We search 9 crystals of space group I4/mmm for a minimum optical phonon frequency of 80 cm⁻¹ within 5 cm⁻¹, running PBEsol in VASP 6.6.1 on one candidate after another.

The following table gives the bulk modulus of the candidates, taken from earlier calculations.

| candidate | bulk modulus (GPa) |
|---|---|
| CaRh2Si2 | 134.5 |
| ThAl8Pd4 | 135.7 |
| SrCu2Se2 | 68.7 |
| LuCu2Si2 | 131.3 |
| Sc3GaN4 | 210.5 |
| Cs3I2Br | 10.6 |
| Cu2Ir | 222.6 |
| HfTi2CN2 | 276.1 |
| YNi2B2C | 199.1 |

The choice draws on earlier results for crystals of space group I4/mmm: where the bulk modulus is higher, the minimum optical phonon frequency is mostly higher as well.

1. The search begins with Sc3GaN4. Its minimum optical phonon frequency comes out at 93 cm⁻¹.
2. Too high. The next choice is YNi2B2C, with a lower bulk modulus of 199.1 GPa, and it returns 138 cm⁻¹.
3. Contrary to the guiding rule, YNi2B2C lands further from the target. The bulk modulus does not decide the outcome alone, and we go on. To bring the value down, we pick a crystal with a lower bulk modulus, LuCu2Si2 at 131.3 GPa. It gives 119 cm⁻¹.
4. The result exceeds the target. We move to a lower bulk modulus and take SrCu2Se2 (68.7 GPa), which yields 81 cm⁻¹.

This crystal meets the target of 80 cm⁻¹, so the search ends after four runs.